For Cd2Hg2Te3Se (R3m) we search for the biaxial strain in the (0001) plane that gives a volume per atom of 33.2 Å³ within 0.1 Å³. Each run is a PET-MAD-S 1.6+D3(BJ) calculation in UPET. The setup allows runs at -0.75, 0, +0.75 and +1.5 % and at nothing in between.

At +1.5 % the result is 33.8 Å³. Our last value was too high, and since stretching a crystal usually gives it more volume, we know where to look next. The run at +0.75 % gives 33.5 Å³. Drawing a straight line through the last two points puts the target near 0.00 %. So we go to 0 %, which gives 33.2 Å³. That is close enough to 33.2 Å³ to count, so the search ends after three runs.

All runs from the steps above are gathered here in order of execution.

```
strain (%)  volume per atom (Å³)
1.5                         33.8
0.75                        33.5
0                           33.2
```